Data for crystals that contain selenium: locating a given band gap

Among 11 crystals that contain selenium, one with a band gap of 2.226 eV is wanted, to within 0.100 eV. The band gap is obtained for each candidate in turn with MS2, using GPAW. Before these calculations, the crystal structures were relaxed with PBEsol. The table below gives the known mean atomic mass of each candidate.

| candidate | mean atomic mass (u) |
|---|---|
| Zn3BeSeS3 (R3m) | 48 |
| CrAgTeSe (R3m) | 92 |
| MgSe (zinc blende) | 52 |
| NaBiTeSe (P3m1) | 110 |
| MgZn2CdSe4 (P3m1) | 73 |
| ZnCd2Se3 (I-4m2) | 88 |
| GaIn3Te2Se2 (C2) | 103 |
| Rb2TeSe4 (C2/m) | 88 |
| Cd4SeS3 (P3m1) | 78 |
| Ga2HgSe4 (I-4) | 94 |
| Al2GaAu3Se6 (Cm) | 99 |

Earlier results for crystals that contain selenium show that those with a higher mean atomic mass mostly have a smaller band gap. This trend, which holds for crystals that contain selenium, guides the choice of candidates.

For Al2GaAu3Se6, the first candidate, the band gap comes out at 0.000 eV. The value is too low. A crystal with a lower mean atomic mass is taken next, MgSe (52 u), and gives 3.388 eV. A linear estimate from the last two results places the target at a mean atomic mass of about 68 u. The nearest remaining candidate is MgZn2CdSe4, at 73 u, which yields 1.385 eV. The search ends here without a result. By the rule applied and the data gathered, the mean atomic mass of the wanted crystal ought to lie between 52 u and 73 u. No remaining candidate has a value in this window. The closest approach was 1.385 eV, for MgZn2CdSe4.